# Search among crystals of space group P6_3/mmc that contain molybdenum by density of states near the Fermi level

Calculations with PBEsol in VASP are made, candidate by candidate, to find which of 10 crystals of space group P6_3/mmc that contain molybdenum reaches a density of states near the Fermi level of 1.055 states/eV per atom within 0.030 states/eV per atom.

Values of mean nearest-neighbour distance from earlier calculations are available for all candidates. They are given below.

```
candidate  mean nearest-neighbour distance (Å)
FeMoSn                                  2.6043
Fe3Mo                                   2.4570
RuMoN2                                  2.1289
CrMoN2                                  2.0497
Re3Mo                                   2.7487
Mo2AlN                                  2.2971
MoN                                     2.1468
GaMo2C                                  2.2618
MoB2                                    1.9442
CrMo2N                                  2.2577
```

Earlier results for crystals of space group P6_3/mmc that contain molybdenum show that those with a larger mean nearest-neighbour distance mostly have a higher density of states near the Fermi level. For crystals of space group P6_3/mmc that contain molybdenum, this is used to guide the choice.

1. Calculation of the first candidate, FeMoSn, yields 0.839 states/eV per atom.
2. A larger mean nearest-neighbour distance is sought because the last value is too low. The candidate Re3Mo (2.7487 Å) is taken and gives 1.040 states/eV per atom.

This is the crystal that was looked for. The search is concluded after two runs.